At what strain along [001] under uniaxial stress does TiPtIr2Si4 (Pm) have a density of 10.430 g/cm³, within 0.007 g/cm³? This is determined by calculation, using PBEsol in VASP. Calculations can only be run at the following settings: -3, -1.5, 0, +1.5 and +3 %.

The initial run was made at 0 % and gave 10.397 g/cm³. The value so far is too low. Since stretching a crystal usually lowers its density, the next setting is −3 %, on the side this indicates. It gives 10.470 g/cm³.

A straight line through the last two runs reaches the target at about −1.4 %. The nearest available setting is −1.5 %, which gives 10.433 g/cm³. The value falls within tolerance, which concludes the search after three runs.